To find the biaxial strain in the (001) plane that brings the minimum direct gap of Ca2TiSiO6 (Fm-3m) to 2.23 eV (within 0.02 eV), a series of PBE calculations was run in SIESTA 5.4.2. Relaxation of the crystal structures had been carried out with r2SCAN beforehand. Runs are available only at 0, +1.5, +3 and +4.5 %.

At 0 %, the starting point, the result is 2.47 eV. Run one was made at the end of the range and returned too high a value. That leaves settings on one side only. +3 % comes next and gives 2.24 eV. The result meets the target (2.23 eV) within tolerance. Search complete.